**Finding the biaxial strain in the (0001) plane that gives WMoSe4 (P-6m2) the mean nearest-neighbour distance we want**

I searched for the biaxial strain in the (0001) plane at which the mean nearest-neighbour distance of WMoSe4 (P-6m2) is 2.535 Å, give or take 0.001 Å, using rev-vdW-DF2 in VASP 6.6.1. Keep in mind that the calculations can only be done at -3.6, -2.4, -1.2 and 0 %.

The run at 0 % came first, with 2.543 Å.
With the current value too high, and given that stretching a crystal usually moves its atoms apart, the sensible next step was -1.2 %. It produced 2.535 Å.
That was close enough, so the search ended after two runs.